Finding the biaxial strain in the plane normal to [001] that gives AlB2 (P6/mmm) a chosen shortest interatomic distance

For AlB2 (P6/mmm), we look for the biaxial strain in the plane normal to [001] that gives a shortest interatomic distance of 1.795 Å, accepting a deviation of 0.002 Å. The runs are done with the unnamed plane-wave code at the PBEsol level. For this question, only the settings 0, +1.49, +3.77 and +4.02 % are open to us in the runs.

The starting point is 0 %, with a result of 1.731 Å. Known from physics: stretching a crystal usually moves its atoms apart. With the current value too low, the search moves to +3.77 % and obtains 1.796 Å. At +3.77 %, with 1.796 Å, the target of 1.795 Å is met after two runs.